Searching crystals of space group P4/mmm that contain copper for a chosen density of states near the Fermi level

Among 16 crystals of space group P4/mmm that contain copper, which has a density of states near the Fermi level of 0.53 states/eV per atom? We accept a deviation of 0.03 states/eV per atom. The density of states near the Fermi level comes from r2SCAN calculations in the unnamed plane-wave code, one candidate at a time.

We already know the mean nearest-neighbour distances from earlier calculations. They are:

| candidate | mean nearest-neighbour distance (Å) |
|---|---|
| Al2CuRh3 | 2.5438 |
| In2CuIr | 2.7991 |
| Al4CuRh5 | 2.5421 |
| In4CuAu | 2.7571 |
| AlCu | 2.5726 |
| AlCu2W | 2.5491 |
| Ti5Al4Cu | 2.7708 |
| MgCuPb2O4 | 2.0474 |
| TiAl5Cu | 2.5591 |
| NiCu2Hg | 2.6407 |
| InNiCu2 | 2.6197 |
| Ta2CoCu | 2.7061 |
| CuHgPb2O4 | 2.1079 |
| Cu2PtW | 2.6472 |
| La2CuAu | 3.1954 |
| Ti2CuW | 2.6972 |

A guide for crystals of space group P4/mmm that contain copper: when the mean nearest-neighbour distance is larger, the density of states near the Fermi level is mostly higher. Earlier results show this.

Al4CuRh5 is tried first. Its density of states near the Fermi level is 0.28 states/eV per atom. The result falls short of the target, so a larger mean nearest-neighbour distance is needed. In4CuAu has 2.7571 Å and gives 0.32 states/eV per atom. This lies below the target. We move to a larger mean nearest-neighbour distance and pick In2CuIr (2.7991 Å). It gives 0.51 states/eV per atom. So this crystal is the one. The search took three runs.